The task is to find the pressure that gives Ca2TaBiO6 (I4/m) a density of 7.312 g/cm³ within 0.020 g/cm³. Each run is an LDA calculation in SIESTA 5.4.2. We can run the calculations at 0, 2.5, 5 and 10 GPa and at no other setting.

A first calculation at 0 GPa returns 6.897 g/cm³. So far the value is too low. The next setting follows from the fact that pressure raises the density, which points to 2.5 GPa. Its result is 7.010 g/cm³. A linear estimate from the last two points puts the target near 9.2 GPa. The closest setting that can be run is 10 GPa, and it gives 7.320 g/cm³. The value is acceptably close to 7.312 g/cm³, so no further runs are needed.